**Density of CaZn2Sb2 (P-3m1) as a function of biaxial strain in the (0001) plane**

This section determines, by r2SCAN calculations in the unnamed code, the biaxial strain in the (0001) plane for which the density of CaZn2Sb2 (P-3m1) is 5.437 g/cm³, within 0.006 g/cm³. Runs are restricted to the settings -1.5, -1, -0.5 and 0 %.

A first calculation at 0 % gives a value of 5.398 g/cm³. At this stage the result was too low. It is known that stretching a crystal usually lowers its density. Accordingly, the search moved to −0.5 %, where the calculated value was 5.436 g/cm³. This satisfies the tolerance. In total the search comprised two runs.